Which of 12 films with (11-20) faces that contain bromine has an ionisation energy of 6.19 eV, within 0.05 eV? We calculate the ionisation energy with PBE in GPAW 26.7.0, one candidate at a time. The table below gives the band gap for each candidate, taken from earlier calculations.

```
candidate        crystal structure    film  band gap (eV)
Na2BrCl(11-20)                R-3m  10.4 Å            3.8
CuAgBr2(11-20)                 R3m   4.2 Å            1.3
Hg2PBr(11-20)                  R3m   6.5 Å            1.8
K2BrCl(11-20)                 R-3m   9.2 Å            4.0
K3BrCl2(11-20)               P-6m2   8.9 Å            4.2
CrCuAsBr(11-20)                R3m   5.6 Å            0.3
Cd2AsBr(11-20)                P3m1   9.0 Å            0.8
GaCuAsBr(11-20)                R3m   8.1 Å            1.3
CsKBr2(11-20)                 R-3m   7.5 Å            3.5
Na3BrCl2(11-20)              P-6m2   4.0 Å            4.8
NaAgBrCl(11-20)                R3m   8.3 Å            2.4
Mg2PBr(11-20)                  R3m  12.7 Å            1.0
```

Among films with (11-20) faces that contain bromine, a larger band gap has mostly gone with a higher ionisation energy in earlier results. This guides which candidate to try next.

1. First, Cd2AsBr(11-20) is calculated, with a result of 5.14 eV.
2. The value is too low. CsKBr2(11-20), whose band gap is larger at 3.5 eV, comes next and gives 5.23 eV.
3. The result is too low. Going to a larger band gap leads us to Na3BrCl2(11-20) (band gap 4.8 eV), with a result of 6.99 eV.
4. A linear estimate from the last two results places the target near a band gap of 4.2 eV. The nearest remaining candidate is K3BrCl2(11-20) (4.2 eV), which yields 5.92 eV.

The outcome of this search is negative. Based on the results in hand and on the rule that steered the choice of candidates, we expected the right crystal to have a band gap somewhere between 4.2 eV and 4.8 eV. The remaining candidates all lie outside that range, so no further run was set up. Of the crystals computed, K3BrCl2(11-20) gave the nearest value, 5.92 eV.